# Locating a target minimum direct gap for ZnS (P6_3mc) by scanning the biaxial strain in the (0001) plane

For ZnS (P6_3mc), the biaxial strain in the (0001) plane giving a minimum direct gap of 2.050 eV within 0.010 eV is sought through PBE calculations in VASP. We considered exclusively the values -1.5, 0, +1.5 and +3 %.

A first calculation at +3 % returns 1.771 eV. An initial calculation at the limit of the range gave a value below the target. Only settings in one direction are therefore left, and +1.5 % follows with 1.925 eV. From a straight line through the two latest results, the target lies near +0.3 %. We use 0 %, the closest setting, and obtain 2.045 eV. Agreement with the target of 2.050 eV is within the tolerance, which concludes the search after three runs.